We look among 12 crystals that contain indium for one with a mean nearest-neighbour distance of 2.72 Å, within 0.03 Å. The mean nearest-neighbour distance is calculated for one candidate at a time, with PET-OMAD-S in UPET 0.3.1. For each candidate, the known mean atomic mass is given below.

```
candidate    structure  mean atomic mass (u)
In2BSbAs2         Imm2                  85.3
In6Sb5P          P-3m1                 110.7
InAg9AuSn         P4mm                 116.8
Al8In2Sb5P5         Cm                  60.5
InSb            P4/nmm                 118.3
In4Sb3N           Amm2                 104.8
InAlN2            P3m1                  42.5
GaInCu2Se4         I-4                  78.4
MgIn4CdTe8       F-43m                 115.5
AlGaIn2Sb4       P-42m                 101.7
AlIn4BAs6         C222                  78.9
In2S3               Cc                  65.2
```

The choice follows a trend from earlier results for crystals that contain indium: where the mean atomic mass is higher, the mean nearest-neighbour distance is mostly larger.

The first candidate is InAg9AuSn. Its mean nearest-neighbour distance comes out at 2.89 Å. Since the value is too high, we try AlGaIn2Sb4. Its mean atomic mass of 101.7 u is lower. The result is 2.71 Å. This crystal matches the target of 2.72 Å. No further candidates are needed.